I looked for the pressure at which the volume per atom of Ba2LaTaO6 (C2/m) hits 15.516 Å³ (tolerance 0.050 Å³), using r2SCAN+D3(BJ)+SOC in the unnamed plane-wave code. Runs are only available at 0, 2.5, 5 and 10 GPa.

A first run at 0 GPa gives 16.040 Å³.
Pressure lowers the volume per atom. With the current value too high, that points to 5 GPa, and the run there gives 15.490 Å³.
This is within the tolerance, and the search is done.
An interpolation between the runs puts exactly 15.516 Å³ at about 4.76 GPa.